Screening of crystals of three elements for a specified elastic constant C33

To find which of 16 crystals of three elements reaches an elastic constant C33 of 63.41 GPa to within 10.00 GPa, candidates were calculated in turn using MACE-MPA-0+D3(BJ) as implemented in MACE 0.3.16.

The volume per atom of each candidate is known from earlier calculations and is listed in the following table.

| candidate | structure | volume per atom (Å³) |
|---|---|---|
| Zn5TeC2 | P-62m | 16.719 |
| Sn5Se2S8 | P3m1 | 22.952 |
| GaSiO3 | P-31m | 11.582 |
| Zr2SeS3 | P-3m1 | 22.782 |
| Zn2SbI | P3m1 | 31.787 |
| MoTeSe | P-6m2 | 22.259 |
| Sc4GaN5 | R-3m | 10.818 |
| RbNiCl3 | P6_3/mmc | 24.921 |
| InBi3S6 | R3m | 24.924 |
| ZrHf3O8 | R-3m | 10.854 |
| HgZnTe2 | P6_3mc | 31.789 |
| AlInTe2 | P-6m2 | 32.833 |
| SnCO4 | I-4 | 12.816 |
| Zr5SiN8 | R-3m | 12.592 |
| SiPbCl6 | P312 | 30.625 |
| Ga4InP5 | R3m | 21.351 |

In earlier results for crystals of three elements, the elastic constant C33 mostly falls as the volume per atom rises, and this relation guided which candidate came next. The initial candidate, ZrHf3O8, has a calculated elastic constant C33 of 331.98 GPa. The value being too high, the search turns to RbNiCl3, which has a larger volume per atom (24.921 Å³). Its calculated value is 59.03 GPa. Its result meets the target of 63.41 GPa within the tolerance, which identifies it as the crystal sought.